Finding the biaxial strain in the (001) plane at which HfWSi2O8 (Imm2) reaches a given density

Consider HfWSi2O8 (Imm2). Calculations with r2SCAN in VASP are used to find the biaxial strain in the (001) plane at which its density equals 7.62 g/cm³, to within 0.02 g/cm³. Runs are available only at -1, 0, +1 and +2 %, and no intermediate settings may be used.

A first calculation at 0 % yields 7.74 g/cm³. At this stage the value is too high. It is known that stretching a crystal usually lowers its density, and so the setting +2 % should bring the value closer to the target. The run gives 7.52 g/cm³. If the last two results are joined by a straight line, the target falls at about +1.1 %. We calculate at +1 %, the available setting nearest to it, and get 7.63 g/cm³. This is within the tolerance of the target, so the search ends here.